At which strain along [010] under uniaxial stress does the transverse strain of Al2Ga2InAs5 (Cm) come to -0.51 %, to within 0.05 %? Calculations with PBEsol in CP2K 2026.2 are used to answer this. Calculations are available only at the following settings: -2, -1, +1 and +2 %.

The search begins at +1 %, where the result is -0.25 %.

So far the result is too high. It is known that a crystal that is stretched in one direction usually shrinks across it. The search therefore moves to +2 %, which yields -0.50 %. With this result inside the tolerance, the search is complete after two runs.